### Searching crystals of space group C2 for a crystal with a target maximum zone-centre phonon frequency without LO shift

Goal: a maximum zone-centre phonon frequency without LO shift of 309.9 cm⁻¹ (tolerance 20.0 cm⁻¹) among 14 crystals of space group C2. Method: PET-OMat-S in UPET 0.3.1, one candidate per run. Known mean atomic mass of the candidates:

| candidate | mean atomic mass (u) |
|---|---|
| NbCrP8 | 39 |
| Al3GaOs2 | 89 |
| Ge3Sn3N8 | 49 |
| LuSbAs | 124 |
| Zr4Si7Ge | 53 |
| Ta3Si5Ge | 84 |
| ZrTi2NbSi6Ge2 | 49 |
| ZrTi2TaSi6Ge2 | 57 |
| Al2In5N7 | 52 |
| Mg3Zn3Ga4N8 | 37 |
| In2SeS2 | 75 |
| Si3Ge3N8 | 30 |
| Cu3PSe2S2 | 55 |
| ZrTi2VSi6Ge2 | 46 |

Among crystals of space group C2, earlier results indicate that a higher mean atomic mass usually comes with a lower maximum zone-centre phonon frequency without LO shift. This tells me which candidate to try.

My first calculation was for Zr4Si7Ge. It gave 341.3 cm⁻¹.

Since the value exceeds the target, I took ZrTi2TaSi6Ge2, whose mean atomic mass is higher at 57 u. The result was 379.4 cm⁻¹.

Contrary to the rule of thumb, ZrTi2TaSi6Ge2 lies further from the target. The mean atomic mass is evidently not all that counts, and I went on with further candidates. To bring the value down, I picked In2SeS2, with a higher mean atomic mass (75 u), and got 300.5 cm⁻¹.

With this result inside the tolerance, I have found the crystal, after three runs.